Solution: picking one of the crystals that contain antimony with a set effective electron mass

Using AM05 in SIESTA 5.4.2, candidates among 9 crystals that contain antimony are calculated one by one until one has an effective electron mass within 0.020 mₑ of 0.440 mₑ. The crystal structures were relaxed beforehand with another method, PBE.

Given data: the minimum direct gap of every candidate, taken from earlier calculations.

\begin{tabular}{lr}
\hline
candidate & minimum direct gap (eV) \\
\hline
Al3SbAs2 (Pm) & 0.96 \\
Al4GaSb5 (I-4) & 1.02 \\
Na2NbSbO6 (R-3) & 2.39 \\
Al2GaSb3 (Imm2) & 0.77 \\
K2NbSbO6 (Fm-3m) & 1.78 \\
NbSbH2O6 (R-3) & 2.48 \\
Al4SbAs2P (R3m) & 0.65 \\
B3SbAsP (P3m1) & 1.47 \\
Al3Sb2As (P-4m2) & 0.80 \\
\hline
\end{tabular}

Earlier results for crystals that contain antimony show that those with a larger minimum direct gap mostly have a larger effective electron mass. This guides the choice of the next candidate. Candidate one, NbSbH2O6, has an effective electron mass of 0.879 mₑ. Too high. Next is B3SbAsP, chosen for its smaller minimum direct gap of 1.47 eV, and it gives 0.327 mₑ. The straight line through the last two points meets the target at a minimum direct gap near 1.68 eV. The candidate closest to this is K2NbSbO6 (1.78 eV): 0.329 mₑ. Since the value is too low, the search moves to a larger minimum direct gap. The choice is Na2NbSbO6 (2.39 eV), which gives 0.452 mₑ. That matches the target of 0.440 mₑ, and the search stops after four runs.